**The pressure at which AlTlAs2 (P4/mmm) reaches the wanted lattice parameter a**

For AlTlAs2 (P4/mmm), we want a lattice parameter a of 3.4892 Å (within 0.0040 Å) and ask which pressure gives it. Calculations with PBEsol in GPAW 26.7.0 were used to find out. The runs were limited to 0, 1.5, 3 and 4.5 GPa, so no other settings were available to us.

We started at 0 GPa and got 3.5219 Å. Our current value is too high. From physics we expect that pressure usually shortens the lattice parameters. Following that, we chose 1.5 GPa, and it gave 3.4889 Å. That lies within the tolerance of the target, so no more runs are needed.